We want the mean nearest-neighbour distance of Al2Ga2GeO8 (Cm) to be 1.851 Å, within 0.001 Å. The question is which biaxial strain in the (001) plane gives this. Calculations with SevenNet-l3i5 in SevenNet answer it. A calculation is possible at -0.8, 0, +0.8 and +1.6 %, but at no other setting.

The first run is at +0.8 %. It gives 1.847 Å.

The value so far is too low. We know that stretching a crystal usually moves its atoms apart. So the next setting is +1.6 %, on the side this points to. It gives 1.851 Å.

The result lies within the tolerance. We are done after two runs.